At what pressure does the lattice parameter a of Rb2KNb3O9 (P3m1) reach 5.6878 Å, to within 0.0080 Å? Calculations with HSE06 in VASP answer the question. The calculations can only be run at a fixed set of settings, however: 0, 3, 6 and 12 GPa.

The opening run is made at 0 GPa and returns 5.7332 Å.

So far the value is too high. Since pressure usually shortens the lattice parameters, the next setting to try is 6 GPa, which gives 5.6433 Å.

If the last two results are joined by a straight line, the target lies at about 3.0 GPa. The nearest setting available, 3 GPa, gives 5.6838 Å.

That is within the tolerance, so the search stops here.